Among 8 crystals of three elements, I want one whose effective electron mass is 0.35 mₑ, within 0.01 mₑ. I run PBE+D4 in VASP 6.6.1, one candidate after another. All structures had been relaxed with PBE first.

I start from the band gaps calculated earlier for each candidate.

| candidate | structure | band gap (eV) |
|---|---|---|
| H4NF | P6_3mc | 5.94 |
| Mg4CdO5 | Cm | 1.87 |
| Al2GaN3 | P6_3mc | 3.02 |
| Zn4CdO5 | Cm | 0.32 |
| AlInO3 | R3 | 2.31 |
| MgSiO3 | C2/m | 4.44 |
| CsRbI2 | R-3m | 3.81 |
| AsH4F | P6_3mc | 4.94 |

Earlier results for crystals of three elements show that those with a larger band gap mostly have a larger effective electron mass. I use this to choose candidates. I start with Mg4CdO5. Its effective electron mass comes out at 0.31 mₑ. Below target. The next choice is AlInO3, with a larger band gap of 2.31 eV, giving 0.26 mₑ. The rule of thumb fails for AlInO3: its result moved away from the target. The band gap alone is not enough. I continue. Since the value is below the target, a crystal with a larger band gap is chosen next. This is Al2GaN3 (3.02 eV), which gives 0.25 mₑ. Al2GaN3 went the wrong way, contrary to the rule of thumb. The band gap does not decide everything. The search goes on. Being below the target, this result points to a larger band gap. CsRbI2, with 3.81 eV, was therefore calculated next and gives 0.35 mₑ. This crystal meets the target. Done after four runs.